Setting the band gap of SiC (R3m) through the biaxial strain in the (11-20) plane

The goal is a band gap of 1.793 eV for SiC (R3m), within 0.008 eV. We look for the biaxial strain in the (11-20) plane that gives it. The runs use PBE+D3 in SIESTA 5.4.2. The catch is that runs exist for 0, +0.5, +1 and +1.5 % and for nothing in between.

We start at 0 %. The result is 1.849 eV.

With the extreme setting yielding an excessive value in the first run, the remaining candidates all lie on a single side. The subsequent calculation at +0.5 % returns 1.797 eV. That is close enough to the target. The search took two runs.